Aim: the pressure that brings the change in volume per atom of LaScSi2O7 (C2) to −9.0 %, within 0.5 %. Method: PBEsol in VASP 6.6.1. I can run the calculations only at the following settings: 4, 8, 12 and 16 GPa.

My first calculation is at 16 GPa, with a result of −12.2 %.

The first run, at the extreme end of the available settings, gave a result that was too low, so only the settings on one side of it remain. I continue with 12 GPa, which gives −9.0 %.

The result lies within the tolerance. I end the search after two runs.